Tuning the lattice parameter c of GaAlN2 (R3m) by share of Ga replaced by Sc

This search determines the share of Ga replaced by Sc that brings the lattice parameter c of GaAlN2 (R3m) to 15.390 Å, within 0.040 Å. Calculations use PBEsol and are performed in the unnamed plane-wave code. Runs are available only at the following settings: 0, 33.3, 66.7 and 100 %.

At 66.7 %, the calculated value is 15.943 Å. Result too high. To establish the direction, the next run is at 100 %: 16.181 Å. Reversing direction, the run at 33.3 % gives 15.644 Å. The last two results, joined by a straight line, put the target near 2 %. The run is made at 0 %, the closest available setting, and gives 15.369 Å. The search is terminated: the tolerance is satisfied after four runs.